Runs with PBEsol in the unnamed plane-wave code are used to determine the pressure at which Ti2SiPbO8 (P3m1) has a mean nearest-neighbour distance of 1.7286 Å, within 0.0010 Å. Calculations are available only at 0, 1, 2, 3 and 4 GPa.

Starting at 0 GPa, the result is 1.7399 Å.
At this stage the result is too high. It is known that pressure usually brings the atoms closer together, so the search moved to 2 GPa, which gave 1.7288 Å.
This meets the target within the tolerance, so the search is complete after two runs.